For AlAs (zinc blende), we searched for the share of As replaced by P yielding a density of 2.668 g/cm³ within 0.060 g/cm³, with each run calculated at the LAK level in VASP 6.6.1. Runs can be carried out only at 0, 25, 50, 75 and 100 %, with no intermediate settings.

At 25 %, the initial run returns 3.310 g/cm³. With the value above the target and only one point available, we added a run at 0 %, which yields 3.595 g/cm³. From a straight line through the last two points, the target should lie at roughly 81 %. The run at 75 %, the nearest setting available, yields 2.672 g/cm³. The value is within the tolerance, which ends the search.